Finding the biaxial strain in the (001) plane that gives AlIn3Pt2 (Cmmm) a chosen volume per atom

The volume per atom of AlIn3Pt2 (Cmmm) is to be brought to 20.5 Å³, within 0.1 Å³, by a suitable choice of biaxial strain in the (001) plane. The calculations use PET-MAD-S 1.6 in UPET. Calculations can be run only at the settings -4.5, -3, -1.5 and 0 %, so the answer has to be taken from among these values.

A first run is made at 0 %. It gives 20.8 Å³. Here the value is too high, and stretching a crystal usually gives it more volume. This points to −3 % as the next setting, which yields 20.2 Å³. A linear estimate from the last two results places the target near −1.5 %, so the next run is at −1.5 %, the closest setting. It gives 20.5 Å³. The result lies within the tolerance, and the search stops here.

The following table records each of these runs in sequence, from the first to the last.

```
strain (%)  volume per atom (Å³)
0                           20.8
−3                          20.2
−1.5                        20.5
```